Candidates among crystals of two elements with a prescribed effective electron mass

Which of 8 crystals of two elements has an effective electron mass of 0.264 mₑ, within 0.010 mₑ? Candidates were calculated one after another with LDA in Quantum ESPRESSO. The band gap of each candidate, known from earlier calculations, is listed in the following table.

| candidate | band gap (eV) |
|---|---|
| ZnSe (wurtzite) | 1.286 |
| ZnSe (zinc blende) | 1.249 |
| CdSe (wurtzite) | 0.420 |
| SiO2 (I-42d) | 5.794 |
| SiO2 (I4_1/amd) | 6.485 |
| K2Te (antifluorite) | 2.148 |
| MgO (rock salt) | 5.038 |
| Sn3N4 (I-43d) | 0.368 |

In earlier results for crystals of two elements, those with a larger band gap were mostly found to have a larger effective electron mass, and the candidates were selected accordingly.

Starting with SiO2 (I4_1/amd), we obtain an effective electron mass of 0.446 mₑ. Being too high, the value calls for a smaller band gap. For MgO, with 5.038 eV, the result is 0.363 mₑ. With the value above the target, we turned to K2Te, whose band gap is smaller at 2.148 eV, giving 0.281 mₑ. From the last two results, a straight line meets the target at a band gap of roughly 1.549 eV. Among those left, ZnSe (wurtzite) is nearest with 1.286 eV, and its result is 0.094 mₑ. With the results in hand and the search rule applied, the wanted crystal is expected to have a band gap between 1.286 eV and 2.148 eV. Among the candidates not yet tried, none lies in that range, and the search therefore ends here. The closest value was found for K2Te, namely 0.281 mₑ.